Among 8 crystals that contain carbon, we look for one whose Drude plasma energy comes to 3.17 eV, with a tolerance of 0.20 eV. We compute the Drude plasma energy candidate by candidate, using r2SCAN in the unnamed code. The calculations use crystal structures that we relax beforehand with PBEsol. Earlier calculations give the Fermi velocity of each candidate, as listed below.

| candidate | mean Fermi velocity (×10⁵ m/s) |
|---|---|
| YNiC2 (Amm2) | 4.014 |
| LaC2 (I4/mmm) | 7.709 |
| Hf2PC (R-3m) | 7.427 |
| LuC2 (I4/mmm) | 10.632 |
| TaSiC2 (P-4m2) | 4.241 |
| TaSiC2 (R-3m) | 7.005 |
| LaNiC2 (Amm2) | 3.099 |
| YC2 (I4/mmm) | 9.736 |

Earlier results for crystals that contain carbon show that those with a higher Fermi velocity mostly have a higher Drude plasma energy. I use this to guide the choice.

The search opens with TaSiC2 (P-4m2), which gives 4.69 eV.

Since the last value is too high, the next candidate is LaNiC2, with a lower Fermi velocity of 3.099 ×10⁵ m/s. We obtain 3.24 eV.

The result falls within the tolerance, so this is the crystal the search is after.